For Ba3Al2Sn2 (Immm), the biaxial strain in the (001) plane was sought at which the mean nearest-neighbour distance equalled 3.0766 Å to within 0.0010 Å. All runs used PBEsol in SIESTA. The calculations could be set up at 0, +0.8, +1.6 and +2.4 % and at no other settings.

The first run, at 0 %, gave 3.0639 Å.

The last result was too low. The next setting, +1.6 %, was chosen on the side indicated by the fact that stretching a crystal usually moves its atoms apart. It gave 3.0772 Å.

This satisfied the target value, 3.0766 Å, within the tolerance. The search was stopped after two runs.

For reference, interpolating between the runs gave about +1.528 % for exactly 3.0766 Å.